## Search of crystals of space group P31m that contain nitrogen for a given bulk modulus

Target: bulk modulus of 239.85 GPa, tolerance 5.00 GPa, among 12 crystals of space group P31m that contain nitrogen. Bulk modulus is computed per candidate, using PET-MAD-S 1.6 in UPET.

For each candidate, formation energy is already known from earlier calculations:

| candidate | formation energy (eV/atom) |
|---|---|
| Al9GaIn2N12 | -1.26 |
| GaIn2B3P3N3 | -0.35 |
| Zr3Hf3CN5 | -1.79 |
| Ta4CN | -0.88 |
| B6P5N | -0.43 |
| Zr3Hf3C5N | -1.06 |
| Ga6AsN5 | -0.47 |
| Sc2AlIn3N6 | -0.94 |
| TiWN | -0.95 |
| Al2Ga3InP3N3 | -0.54 |
| ScIn5N6 | -0.41 |
| TaNb2V3N6 | -1.01 |

Earlier results for crystals of space group P31m that contain nitrogen show that a higher formation energy mostly comes with a lower bulk modulus. This guides the choice of candidate.

Run 1, TaNb2V3N6: 231.50 GPa.

This lies below the target. A crystal with a lower formation energy is tried next: Zr3Hf3C5N, at -1.06 eV/atom. The result is 210.30 GPa.

Zr3Hf3C5N breaks the rule of thumb. Other factors besides formation energy matter here. Result too low. Next candidate Al9GaIn2N12, formation energy -1.26 eV/atom, lower than before. Result 186.57 GPa.

Against expectation, Al9GaIn2N12 lands further from the target. So formation energy is not the only factor. Result too low. Next candidate Zr3Hf3CN5, formation energy -1.79 eV/atom, lower than before. Result 239.64 GPa.

This crystal meets the target within tolerance. The search stops here.